The question is which biaxial strain in the (0001) plane brings the volume per atom of SiGe3 (P3m1) to 21.630 Å³, with a tolerance of 0.080 Å³. It is answered with PET-MAD-S 1.6 calculations in UPET. Results can be obtained for -1.5, 0, +1.5 and +3 %, and for no setting in between or beyond.

Starting at 0 %, the result is 22.152 Å³. The next run uses -1.5 % and gives 21.634 Å³. It was chosen because the value so far is too high and stretching a crystal usually gives it more volume. With this result the target of 21.630 Å³ is met within the tolerance, after two runs in total.